**Finding the pressure at which TiSiO4 (F-43m) reaches a target density**

The density of TiSiO4 (F-43m) depends on the pressure. Using PBEsol in Quantum ESPRESSO 7.5, we search for the setting that brings it to 1.890 g/cm³, within 0.005 g/cm³. Each run must use one of the following settings: 0, 1.5, 3 and 6 GPa.

The first run, at 0 GPa, gives 1.882 g/cm³.
It is known that pressure raises the density. With the present value too low, the search therefore continues with 1.5 GPa, and the result is 1.906 g/cm³.
Since 0 GPa and 1.5 GPa are neighbouring settings whose results bracket the target of 1.890 g/cm³, and neither result is within the tolerance, no available setting satisfies the condition. The nearest result is 1.882 g/cm³, obtained with 0 GPa. By linear interpolation the target corresponds to about 0.5 GPa.